# Matching a required volume per atom within a set of crystals of space group Imm2

The task is to find which of 11 crystals of space group Imm2 has a volume per atom of 11.352 Å³, within 0.500 Å³. The volume per atom is calculated for one candidate at a time with MACE-MPA-0 in MACE 0.3.16. Already known for every candidate is the mean atomic mass, listed here:

```
candidate    mean atomic mass (u)
Si4SnC5                        29
Zn2NiTe3                       95
HfTaNb2Si8                     64
Ga2Sb3AsN4                     64
Zn2CrTe3                       94
Si3GeSn2                       66
Si4Ge4SnC                      53
AlGa4As4P                      64
Ga3Fe3N4Cl4                    41
Ca3ZnO4                        31
CoNiPtSi6                      53
```

Earlier results for crystals of space group Imm2 show that those with a higher mean atomic mass mostly have a larger volume per atom. The search uses this to choose the next candidate.

First calculated is CoNiPtSi6. Its volume per atom comes out as 14.188 Å³. Too high. The next candidate, Ga3Fe3N4Cl4, has a lower mean atomic mass of 41 u and gives 15.159 Å³. Against expectation, Ga3Fe3N4Cl4 moves the result away from the target. Since mean atomic mass does not account for everything, the search proceeds. To lower the result, the search moves to a lower mean atomic mass, choosing Si4SnC5 (29 u). Its result is 11.572 Å³. This crystal is the one that was looked for, and the search ends after three runs.